Share of Sn replaced by Ge needed for a given bulk modulus in SiSn (zinc blende)

Target: a bulk modulus of 62 GPa ± 1 GPa for SiSn (zinc blende). Setting varied: share of Sn replaced by Ge. Method: PET-OMat-S, run in UPET. The accessible settings are limited to 0, 25, 50, 75 and 100 %.

The search starts at 100 %, which gives 72 GPa. Since the first run sat at one end of the range and came out too high, only the settings on the opposite side are left. 50 % is next and gives 62 GPa. That is within the tolerance. The search stops here, after two runs.